Among 8 crystals of space group Immm that contain nitrogen, we look for one whose minimum direct gap comes to 0.674 eV, allowing 0.060 eV. The minimum direct gap is obtained with LDA in CP2K, candidate by candidate.

Values of the volume per atom, known from earlier calculations, are available for all candidates and are gathered below.

| candidate | volume per atom (Å³) |
|---|---|
| AlIn2N3 | 11.069 |
| Sc2AlN3 | 10.032 |
| Sc2InN3 | 11.389 |
| Sc4InN5 | 11.190 |
| Al2InN3 | 9.648 |
| Y2AlN3 | 12.224 |
| Al2GaN3 | 8.472 |
| AlGa2N3 | 8.892 |

Among crystals of space group Immm that contain nitrogen, a larger volume per atom has mostly gone together with a smaller minimum direct gap in earlier results, and the search makes use of this.

1. The first candidate is AlIn2N3, whose minimum direct gap comes out at 0.948 eV.
2. The result lies above the target. The next candidate therefore has a larger volume per atom, namely Sc4InN5 at 11.190 Å³, and gives 0.666 eV.

With this result inside the tolerance, the search among the crystals stops here.